For HgCdTe2 (P3m1), which biaxial strain in the (0001) plane brings the in-plane stress to 1.34 GPa, within 0.10 GPa? We calculate it with PET-OMat-S+D3(BJ), using UPET. The available runs are at -2, -1, +1 and +2 % only.

The first calculation is at -1 %, and it gives -0.69 GPa. We are too low at the moment. We know that more stretching needs more tensile stress. That points to +2 %, which gives 1.39 GPa. That is within the tolerance, so the search stops here.